Which of 12 crystals that contain titanium has a minimum direct gap of 2.71 eV, to within 0.07 eV? The minimum direct gap is calculated with LDA in GPAW 26.7.0, one candidate at a time.

From earlier calculations, the candidates have the following values of formation energy.

```
candidate	formation energy (eV/atom)
SrTiO3 (cubic perovskite)	-3.5362
ZrTiO4 (Cmmm)	-3.5537
TiHg2Se4 (I-4)	-0.4663
ZrTi2Pb3O9 (P4/mmm)	-2.6403
TiAlAu (half-Heusler)	-0.5112
BaSrTiSnO6 (Pmmm)	-3.0382
MgTiBi2O6 (R-3)	-2.3675
Zr3TiO8 (Pmm2)	-3.7034
TiGeSn2O8 (Cmm2)	-2.3437
BaSrTi2O6 (P4/mmm)	-3.5033
HfTiO4 (P2_1/c)	-3.5859
KTi2BiO6 (Fm-3m)	-2.6905
```

Among crystals that contain titanium, a higher formation energy has mostly gone with a smaller minimum direct gap in earlier results. The search uses this as a guide, within crystals that contain titanium.

BaSrTi2O6 is calculated first and gives 2.03 eV.

Below the target, so the search moves to a lower formation energy. Zr3TiO8, with -3.7034 eV/atom, gives 2.85 eV.

On a linear estimate the target needs a formation energy of about -3.6692 eV/atom. Among the remaining candidates, HfTiO4 is closest at -3.5859 eV/atom. Its result is 2.18 eV.

The search stops here without a result. The target was 2.71 eV. Going by the rule and the values gathered, the formation energy should lie between -3.7034 eV/atom and -3.5859 eV/atom, yet no candidate still to be tried falls within those bounds. Zr3TiO8 came closest, at 2.85 eV.